Adjusting thickness of a film with (010) faces to reach a chosen ionisation energy in GaInAsP (Cm)

The question is at which thickness of a film with (010) faces the ionisation energy of GaInAsP (Cm) comes to 5.33 eV, within 0.02 eV. The runs use r2SCAN in the unnamed plane-wave code. Calculations can be done at 4.1, 6.2, 8.2 and 10.3 Å and at no other setting.

Start at 8.2 Å. The run gives 5.42 eV. The value so far is too high. A second run follows at 10.3 Å, to see which way to go. Result: 5.33 eV. The result is close enough to the target. No further run is needed.